Which of 14 sheets that contain platinum has an ionisation energy of 6.38 eV, within 0.07 eV? To answer this, the ionisation energy was calculated one candidate at a time using r2SCAN in VASP.

The following table summarises the mean nearest-neighbour distance of each candidate as known from earlier calculations.

```
candidate      mean nearest-neighbour distance (Å)
Pt2SnSe6                                      2.53
PtO2                                          2.04
PtS2                                          2.39
PtSe2                                         2.51
Pt3Se2S4                                      2.42
Pt2SnSe4S2                                    2.47
Pt2SnTe4S2                                    2.56
HfPt2SnS8                                     2.43
Pt2SnTe2Se2S2                                 2.51
HfPtS4                                        2.44
Pt2SnTe6                                      2.72
PtTe2                                         2.69
PtSnSe4                                       2.55
ZrPt2Se2S4                                    2.44
```

Among sheets that contain platinum, previous results suggest that when the mean nearest-neighbour distance is larger, the ionisation energy is mostly lower, so this relation was used to select candidates.

Starting with Pt2SnTe2Se2S2, the ionisation energy comes out as 5.82 eV. This is too low, so the next candidate should have a smaller mean nearest-neighbour distance: PtS2, with a mean nearest-neighbour distance of 2.39 Å, which gives 6.64 eV. From a linear estimate based on the last two results, the target lies at a mean nearest-neighbour distance of about 2.43 Å. I therefore chose HfPt2SnS8, the nearest remaining candidate with 2.43 Å, which gives 6.56 eV. The value is above the target, so the search moves to a candidate with a larger mean nearest-neighbour distance. This is Pt2SnSe4S2, whose mean nearest-neighbour distance is 2.47 Å, and it gives 6.26 eV. The value is below the target, so the search moves to a candidate with a smaller mean nearest-neighbour distance. This is HfPtS4, whose mean nearest-neighbour distance is 2.44 Å, and it gives 6.41 eV. This is close enough to the target of 6.38 eV, so this crystal is the one that was sought, found after five runs.